Here 14 crystals that contain copper are screened for a net spin moment per atom of 0.647 μB, with a tolerance of 0.050 μB, by calculating one candidate after the other with AM05 in VASP. The crystal structures were relaxed beforehand with PBEsol. Here are the values of density of states near the Fermi level for the candidates, all from earlier calculations:

| candidate | DOS within 0.2 eV of the Fermi level (states/eV per atom) |
|---|---|
| Fe2Cu2Te3S (C2) | 0.82 |
| CoCu (Amm2) | 0.98 |
| Co3Cu (I4/mmm) | 1.33 |
| Ba2CuMoSe6 (I4/m) | 0.47 |
| VCuSeS (Pmm2) | 0.44 |
| InCuSn2O6 (Pmm2) | 0.24 |
| Co3Ni4Cu3 (P3m1) | 0.94 |
| BaTiCuH6 (F-43m) | 0.86 |
| SrTiCuH6 (F-43m) | 0.83 |
| Ni7Cu (Fm-3m) | 1.43 |
| Co7Cu (C2/m) | 1.11 |
| TiCuPbH6 (F-43m) | 0.44 |
| CoNi2Cu2 (R3m) | 0.97 |
| CoCuAgSn (R3m) | 0.93 |

The choice of candidates is guided by earlier results for crystals that contain copper, in which a higher density of states near the Fermi level has mostly gone together with a larger net spin moment per atom.

CoCuAgSn was calculated first and gives a net spin moment per atom of 0.284 μB.

That is too low, so the next candidate should have a density of states near the Fermi level that is higher: Co3Cu, with 1.33 states/eV per atom. It gives 1.232 μB.

Following a linear estimate based on the last two results, a density of states near the Fermi level near 1.08 states/eV per atom should hit the target. Among the candidates left, Co7Cu (1.11 states/eV per atom) is nearest and gives 1.413 μB.

For Co7Cu the value went the wrong way despite the rule of thumb, which shows that the density of states near the Fermi level alone does not decide the outcome. Even so, the search goes on. Being too high, this calls for a candidate with a density of states near the Fermi level that is lower. Co3Ni4Cu3, at 0.94 states/eV per atom, gives 0.681 μB.

This is the crystal we were looking for, so the search stops here.